A target density among crystals that contain zirconium

The question now is which of 15 crystals that contain zirconium has a density of 9.2 g/cm³, to within 0.3 g/cm³. I calculate the density with PBE in VASP, one candidate at a time. The following table gives the mean atomic mass of the candidates, which is known beforehand.

| candidate | structure | mean atomic mass (u) |
|---|---|---|
| ZrBr3 | P1 | 83 |
| Zr4Si3 | P6/mmm | 64 |
| Zr2Cl | P4/nmm | 73 |
| ZrSi3O8 | P-42m | 25 |
| Na2Zr | antifluorite | 46 |
| ZrS3 | P6_3/mmc | 47 |
| Li2ZrO2 | P6/mmm | 27 |
| ZrHf2C3 | P-6m2 | 81 |
| BaZrO2 | R-3m | 65 |
| ZrHf2 | cubic Laves | 149 |
| ZrTa3 | Cu3Au type | 159 |
| ZrPd3Ge2 | Cmmm | 93 |
| ZrB | zinc blende | 51 |
| ZrCl5 | P6/mmm | 45 |
| ZrF | Cccm | 55 |

For crystals that contain zirconium, I know from earlier results that the density mostly rises with the mean atomic mass. Where I need a higher density, I pick a candidate whose mean atomic mass is higher. For Zr2Cl, the first candidate, I find 6.1 g/cm³. That is too low, so I turn to a crystal with a higher mean atomic mass: ZrBr3, at 83 u. It gives 3.6 g/cm³. The rule of thumb does not hold for ZrBr3, whose result moved away from the target. Evidently the mean atomic mass is not everything. The search goes on. Since the value lies below the target, I choose a crystal with a higher mean atomic mass. This is ZrHf2 (149 u), which gives 10.7 g/cm³. Since the value lies above the target, I choose a crystal with a lower mean atomic mass. This is ZrPd3Ge2 (93 u), which gives 9.0 g/cm³. The result lies within the tolerance of the target, which makes this the crystal I wanted.